Target: a Debye temperature of 392.44 K within 4.00 K, among 8 crystals of space group P-42m. Each candidate is calculated in turn with GFN1-xTB in tblite 0.8.0.

For each candidate, the volume per atom from earlier calculations is as follows.

```
candidate   volume per atom (Å³)
Si6SnPb                   25.190
Ga4SbAsP2                 24.347
Al2GaBAs4                 19.817
In4AsP2N                  24.279
Si2Ge5C                   20.757
Sc2Ga5InN8                11.928
SiGe5C2                   18.099
Al4SbAsP2                 22.212
```

Among crystals of space group P-42m, those with a larger volume per atom have mostly had a lower Debye temperature in earlier results, and the choice of candidates follows this.

First candidate: Al2GaBAs4, giving 341.33 K. Too low. Next is SiGe5C2, whose volume per atom is smaller at 18.099 Å³, giving 392.99 K. This crystal meets the target 392.44 K within the tolerance and ends the search after two runs.